For PtIrGe2 (Pmc2_1), we look for the biaxial strain in the (001) plane that gives a volume per atom of 16.1 Å³, to within 0.1 Å³. Each run is a PBEsol calculation in GPAW 26.7.0. We can carry out runs at -1.6, -0.8, 0, +0.8 and +1.6 % and at no other settings.

At 0 %, the starting point, the result is 15.7 Å³.

So far the value is too low. Physics gives a clear hint here: stretching a crystal usually gives it more volume. Following that hint, we move to +1.6 % and obtain 16.1 Å³.

This meets the tolerance, and no further runs are needed.